### Band gap of WSe2 (single layer) as a function of biaxial strain in its plane

For WSe2 (single layer), the biaxial strain in its plane is sought at which the band gap equals 1.44 eV, within 0.01 eV. Calculations with PBE, carried out in Quantum ESPRESSO 7.5, provide the answer. It should be understood that results can be obtained solely at -1, 0, +1 and +2 %.

The search begins at +2 %, where the value obtained is 1.33 eV.

The search began at a setting at the edge of the range, where the value proved too low. This leaves settings on a single side, of which 0 % comes next. Its result is 1.56 eV.

A linear estimate from the last two results places the target near +1.0 %. The run is therefore made at +1 %, the closest setting available, and yields 1.44 eV.

This value lies within the tolerance, so no further runs are needed.

The table below records each run in the sequence in which it was performed.

```
strain (%)  band gap (eV)
2                    1.33
0                    1.56
1                    1.44
```